Density of states near the Fermi level of CoSn (P6/mmm) as a function of share of Co replaced by Mn

The density of states near the Fermi level of CoSn (P6/mmm) was to be brought to 0.314 states/eV per atom, within 0.008 states/eV per atom, by choice of the share of Co replaced by Mn. The runs used HSE06 in the unnamed plane-wave code. Relaxation of the structures had been done with PBEsol, ahead of the calculations listed here. No runs were possible between or beyond the listed settings, which were 0, 33.3, 50, 83.3 and 100 %.

The run at 83.3 % came first and gave 0.408 states/eV per atom. The result exceeded the target, but a single run gave no direction. A second run at 100 % gave 0.485 states/eV per atom. A straight line through the last two runs reached the target at about 63 %. The nearest setting available, 50 %, gave 0.353 states/eV per atom. From the last two runs, a linear estimate pointed to about 35 %. At 33.3 %, the nearest setting available, the result was 0.316 states/eV per atom. This was close enough to 0.314 states/eV per atom, and the search was closed after four runs.

The following table lists the runs in the order they were made.

| share replaced (%) | DOS within 0.4 eV of the Fermi level (states/eV per atom) |
|---|---|
| 83.3 | 0.408 |
| 100 | 0.485 |
| 50 | 0.353 |
| 33.3 | 0.316 |